This entry records a search over biaxial strain in the (001) plane for ThNi2Ge2 (I4/mmm). The target is a density of 9.858 g/cm³, within 0.010 g/cm³, and each run is an AM05 calculation in VASP 6.6.1. The available runs cover -0.75, 0, +0.75 and +1.5 % and nothing in between.

I start at 0 % and get 10.007 g/cm³. With the value too high, I used what is known from physics: stretching a crystal usually lowers its density. That pointed me to +0.75 %, and the run gave 9.931 g/cm³.

Drawing a straight line through the last two results puts the target at about +1.47 %. At +1.5 %, the nearest setting I can use, the result is 9.854 g/cm³. This lies close enough to the target of 9.858 g/cm³, and I stopped after three runs.

All runs described above are listed below in the order I made them.

```
strain (%)  density (g/cm³)
0                    10.007
0.75                  9.931
1.5                   9.854
```